Goal: find the pressure at which the minimum direct gap of Y4SiO8 (C2/m) reaches 3.61 eV, within 0.01 eV. Calculations with PBEsol in Quantum ESPRESSO. The available settings are 0, 1.5, 3 and 6 GPa, and no others can be run.

Starting at 3 GPa: 3.69 eV. Above target. One run does not show which way to go, so 1.5 GPa is tried next: 3.65 eV. The last two runs put the target at about 0.0 GPa on a straight line. The closest setting, 0 GPa, gives 3.62 eV. The target is met within tolerance after three runs. No further runs.

For reference, the full sequence of runs is collected in the following table.

| pressure (GPa) | minimum direct gap (eV) |
|---|---|
| 3 | 3.69 |
| 1.5 | 3.65 |
| 0 | 3.62 |